Screening crystals that contain carbon for a target Young's modulus

Using MACE with MACE-MPA-0, we calculate the Young's modulus of 11 crystals that contain carbon, one at a time, until one reaches 437.86 GPa within 10.00 GPa.

We start from the volume per atom of the candidates, as found in earlier calculations.

```
candidate      structure  volume per atom (Å³)
Sb2CS           P6_3/mmc                19.134
Mn2ZnFeC          P4/mmm                11.494
Si5GeSnC3             Cm                14.707
Zr4HfCN4             R3m                12.276
TiAlMoC           P6_3mc                13.354
Hf5CN4              R-3m                11.793
Ta2V2C3N            Fmm2                10.355
Si4Ge3Sn3PbC5         Pm                17.462
Ta2NbC3           Pmc2_1                12.294
Cr8CN3              C222                 9.579
Ti3VCN3             Amm2                 9.364
```

We are guided by a trend from earlier results for crystals that contain carbon: a larger volume per atom mostly comes with a lower Young's modulus. Our first calculation, for Mn2ZnFeC, yields 223.70 GPa. Since the value falls short, we try Ti3VCN3, whose volume per atom is smaller at 9.364 Å³. It gives 433.25 GPa. With this result the crystal meets the target of 437.86 GPa, and we stop after two runs.